**Which biaxial strain in the (0001) plane gives Mo4Te2Se5S (P3m1) the wanted volume per atom?**

Here I looked for the biaxial strain in the (0001) plane that gives Mo4Te2Se5S (P3m1) a volume per atom of 20.08 Å³, allowing a deviation of 0.04 Å³. All runs used PBE+D3(BJ) in GPAW 26.7.0. One thing to be aware of is that the setting cannot be varied freely. Runs are possible at -0.8, 0, +0.8 and +1.6 % and at no other values.

A first run at 0 % gives 20.34 Å³.

The current result is too high, and stretching a crystal usually gives it more volume. Putting those two together, the next setting to try was -0.8 %. It gave 20.08 Å³.

The run at -0.8 % gives 20.08 Å³, which is within the tolerance. That makes two runs altogether.